Al2AsP (R3m): setting the density by varying the biaxial strain in the (0001) plane

The question is at which biaxial strain in the (0001) plane the density of Al2AsP (R3m) reaches 2.959 g/cm³, within 0.007 g/cm³. This is answered by calculations with PBE in VASP. It should be kept in mind that calculations are possible at -1.5, -0.75, 0, +0.75 and +1.5 % and at no other settings.

At 0 %, a value of 2.995 g/cm³ is obtained.

The value so far is too high. Since stretching a crystal usually lowers its density, the next run uses +0.75 %, which gives 2.962 g/cm³. The result is close enough to the target of 2.959 g/cm³, and two runs were needed in total.